I looked for the strain along [001] under uniaxial stress at which B8SbAsP6 (Amm2) has an effective hole mass of 0.36 mₑ, within 0.01 mₑ. The runs used TM in VASP 6.6.1. Before these runs, the structures were relaxed with a different method, HSE06. Keep in mind that the settings are limited to -3.6, -2.4, -1.2 and 0 %.

I started at 0 %. That gave 0.28 mₑ. The value from the first run was too low, and that run already used an extreme setting. So the search can only go one way. -1.2 % comes next and gives 0.30 mₑ.

That went the right way, but not far enough. Next was -2.4 %, further on. It gave 0.36 mₑ. This lies within the tolerance of the target. The search took three runs.